The surface energy of films that contain thorium: a search for a given value

The question was which of 12 films that contain thorium had a surface energy of 1.6 J/m², within 0.1 J/m². The surface energy was calculated for one candidate at a time with r2SCAN in the unnamed code.

The table below lists the mean nearest-neighbour distance of the candidates, as obtained in earlier calculations.

| candidate | crystal structure | film | mean nearest-neighbour distance (Å) |
|---|---|---|---|
| ThLuAl6(11-20) | P-6m2 | 12.6 Å | 2.7965 |
| ThGe2(110) | I4_1/amd | 4.3 Å | 2.7313 |
| Th2Al(101) | I4/mcm | 13.5 Å | 3.0654 |
| ThCu2(10-11) | P6/mmm | 10.1 Å | 2.6258 |
| ThPt2Si2(100) | P4/nmm | 6.4 Å | 2.5541 |
| Th3LaZn2(110) | Fmm2 | 9.7 Å | 2.9757 |
| ThB6(311) | Pm-3m | 4.9 Å | 1.8118 |
| ThGaSi(100) | I-4m2 | 4.2 Å | 2.6247 |
| Th2Ga(100) | I4/mcm | 11.2 Å | 3.0627 |
| ThReB4(010) | Cmmm | 14.3 Å | 2.0270 |
| ThPd2Si2(100) | I4/mmm | 6.3 Å | 2.5539 |
| ThRu2Ge2(100) | I4/mmm | 8.5 Å | 2.5494 |

In selecting candidates, I relied on the trend found earlier for films that contain thorium: those with a larger mean nearest-neighbour distance mostly showed a lower surface energy.

1. Starting with Th2Al(101), the surface energy was found to be 1.3 J/m².
2. The result was too low. A candidate with a smaller mean nearest-neighbour distance was therefore chosen, ThLuAl6(11-20) at 2.7965 Å, and it gave 1.4 J/m².
3. The value fell short of the target, and ThCu2(10-11), whose mean nearest-neighbour distance of 2.6258 Å was smaller, was calculated next. It gave 1.3 J/m².
4. Contrary to the rule of thumb, ThCu2(10-11) moved the result away from the target. The mean nearest-neighbour distance evidently did not decide the outcome on its own, and the search went on. As the result lay below the target, ThRu2Ge2(100) was taken next for its smaller mean nearest-neighbour distance of 2.5494 Å, and it gave 1.9 J/m².
5. A straight line through the last two results gave about 2.5876 Å for the mean nearest-neighbour distance at the target. The candidate left closest to this was ThPt2Si2(100), at 2.5541 Å, and it gave 1.6 J/m².

This crystal met the target within the tolerance, which concluded the search after five runs.